## Screening crystals of two elements for elastic constant C44

This section identifies which of 10 crystals of two elements has an elastic constant C44 of 14 GPa, within 1 GPa. The elastic constant C44 is calculated for one candidate at a time with CHGNet 0.3.0 in the chgnet package.

The table below lists the mean nearest-neighbour distance of each candidate, taken from earlier calculations.

```
candidate             mean nearest-neighbour distance (Å)
SiGe (rock salt)                                     2.60
ZnS (wurtzite)                                       2.36
Mg2Pb (antifluorite)                                 3.01
CdSe (zinc blende)                                   2.69
MoO3 (P4/nmm)                                        1.83
Mg2Ge (antifluorite)                                 2.78
CrN (rock salt)                                      2.08
Mg2Sn (antifluorite)                                 2.95
HfZn2 (cubic Laves)                                  2.75
ZnO (wurtzite)                                       2.00
```

Earlier results for crystals of two elements show that those with a larger mean nearest-neighbour distance mostly have a lower elastic constant C44. This trend guides the choice of candidates.

CrN is taken first and gives 31 GPa. Since the result is too high, Mg2Ge is chosen next for its larger mean nearest-neighbour distance (2.78 Å). Its calculation yields 14 GPa. This crystal thus meets the target of 14 GPa within the tolerance and ends the search after two runs.